**Searching crystals of two elements for a chosen band gap**

Among 13 crystals of two elements, we calculate the band gap of one candidate at a time with PBEsol+D3(BJ) in VASP, looking for one within 0.1 eV of 1.9 eV. Before these calculations, the structures had been relaxed with PBE.

What we already know is the mean atomic mass of each crystal:

| candidate | mean atomic mass (u) |
|---|---|
| CdTe (wurtzite) | 120.00 |
| Si3N4 (P6_3/m) | 20.04 |
| ZnS (wurtzite) | 48.72 |
| SrGa4 (I4/mmm) | 73.30 |
| Ga2O3 (C2/m) | 37.49 |
| Ga2O3 (Cmcm) | 37.49 |
| Be2B (antifluorite) | 9.61 |
| Cs2Se5 (P2_12_12_1) | 94.38 |
| SiC (wurtzite) | 20.05 |
| AlAg (P2/m) | 67.43 |
| AlN (zinc blende) | 20.49 |
| Si3N4 (Fd-3m) | 20.04 |
| K2Se5 (P2_12_12_1) | 67.58 |

Among crystals of two elements, a higher mean atomic mass has mostly gone together with a smaller band gap in earlier results. That helps decide which candidate to try.

The first candidate is SiC, with a band gap of 2.1 eV.

The value lies above the target. A crystal with a higher mean atomic mass should help, so AlN (20.49 u) is next, giving 3.2 eV.

With AlN, the value moved away from the target rather than toward it. The mean atomic mass is a guide, not the whole answer, so we carry on. Since the result was too high, the next candidate was chosen with a higher mean atomic mass. This was ZnS (48.72 u), which gave 2.0 eV.

With this result, the search is over: this is the crystal we wanted, found after three runs.